Among 14 crystals of space group Cmm2, one is sought whose Young's modulus equals 283.0 GPa within 10.0 GPa. Each candidate is calculated in turn with PBE in VASP. For each candidate, the volume per atom has already been calculated. These values are given in the table that follows.

| candidate | volume per atom (Å³) |
|---|---|
| Sc2Al3In3N8 | 13.5 |
| Ga2In2SbP3 | 25.8 |
| NbW2Mo3 | 16.3 |
| BaZrAg2Te4 | 35.8 |
| SrZrAg2Se4 | 25.9 |
| Hf2SiSnO8 | 11.4 |
| Mg3CdTe2Se2 | 31.1 |
| NbAu3Se2S2 | 27.5 |
| Mg2ZnCdTe2Se2 | 30.0 |
| Zn3CdTe2Se2 | 28.0 |
| Al3InSb2As2 | 28.2 |
| CdHg3Te2Se2 | 33.6 |
| ZnCd3Te2Se2 | 31.2 |
| Na3LiBr2Cl2 | 30.5 |

Earlier results for crystals of space group Cmm2 indicate that the volume per atom and the Young's modulus mostly move in opposite directions. Candidates with a larger volume per atom are therefore expected to have a lower Young's modulus.

1. For the first candidate, Ga2In2SbP3, the calculated Young's modulus is 82.3 GPa.
2. This is too low, so the next candidate should have a smaller volume per atom: Hf2SiSnO8, with 11.4 Å³. It gives 284.4 GPa.

That result is within the tolerance, so this is the crystal that was sought.